The volume per atom of Cd5TeS4 (R3m) is to reach 26.665 Å³ within 0.020 Å³. The strain along [0001] under uniaxial stress needed is found by calculations with PBEsol in VASP. Only the settings -1.5, -0.75, 0, +0.75 and +1.5 % are available for runs.

At 0 % the value is 26.510 Å³. The result is too low, and stretching a crystal usually gives it more volume. The search therefore continues with +0.75 %, giving 26.585 Å³.

A straight line through the last two runs reaches the target at about +1.55 %. The nearest available setting, +1.5 %, gives 26.658 Å³. That matches 26.665 Å³ within tolerance, and the search stops here, after three runs.